The question addressed by these PW91 calculations in SIESTA is at which biaxial strain in the (100) plane the Fermi velocity of InTlSeS (P4/mmm) equals 6.68 ×10⁵ m/s, within a tolerance of 0.01 ×10⁵ m/s. Runs can be performed at 0, +1.2, +2.4 and +3.6 %, and at no settings in between.

At 0 %, the first calculation gives a value of 6.89 ×10⁵ m/s. The opening run sat at one end of the available settings, and the value it produced was too high. The remaining candidates all lie on one side, so +2.4 % comes next. Its result is 6.68 ×10⁵ m/s. The result lies within the tolerance, and the search is complete after two runs.